**The volume per atom of ZnO (zinc blende) as a function of the biaxial strain in the (111) plane**

This section asks which biaxial strain in the (111) plane gives ZnO (zinc blende) a volume per atom of 11.545 Å³, within 0.020 Å³. Each run is a PET-MAD-S 1.6+D3(BJ) calculation in UPET 0.3.1. Runs can be carried out at -3, -2, -1 and 0 % but not in between or beyond these settings.

A first calculation at 0 % yields 11.674 Å³.

It is well established that stretching a crystal usually gives it more volume. With the current value too high, the sensible next choice is −1 %, and it yields 11.541 Å³.

With the result inside the tolerance around the target of 11.545 Å³, the search is complete.